At which pressure does the lattice parameter c of LaC2 (I4/mmm) attain 6.4086 Å, within a tolerance of 0.0080 Å? This question is addressed by PBEsol calculations in the unnamed plane-wave code. In the present work, only the settings 0, 4, 8 and 12 GPa were accessible to calculation.

An initial calculation at 0 GPa yields 6.5288 Å. The current value is too high. As pressure usually shortens the lattice parameters, the appropriate next setting is 4 GPa, for which the calculation returned 6.4763 Å. A straight line through the last two runs reaches the target at approximately 9.2 GPa. The nearest available setting, 8 GPa, gives 6.4300 Å. The direction was right but the step too small. A run at 12 GPa, further along, gives 6.3882 Å. The target of 6.4086 Å lies between the results for 8 GPa and 12 GPa, which are neighbouring settings, but neither result falls within the tolerance. The closer of the two is 12 GPa, at 6.3882 Å. Linear interpolation between them reaches the target at approximately 10.0 GPa.

The following table summarises all runs in the order in which they were performed.

```
pressure (GPa),c (Å)
0,6.5288
4,6.4763
8,6.4300
12,6.3882
```